The question for Ba2HgB2O6 (R-3m) is this: at which pressure does its lattice parameter a come to 5.4315 Å, within 0.0050 Å? Calculations with PBE in Quantum ESPRESSO will tell us. The only settings at which we can run the calculation are 0, 4, 8 and 12 GPa.

The search opens with a run at 12 GPa, which gives 5.4080 Å. To correct a value that is too low, we use the fact that pressure usually shortens the lattice parameters. It points to 4 GPa as the next setting, for which we find 5.4633 Å.

A linear estimate from the last two runs places the target near 8.6 GPa. The nearest setting we can use is 8 GPa, and there the calculation gives 5.4336 Å. Since this is within the tolerance of the target, the search ends at this point.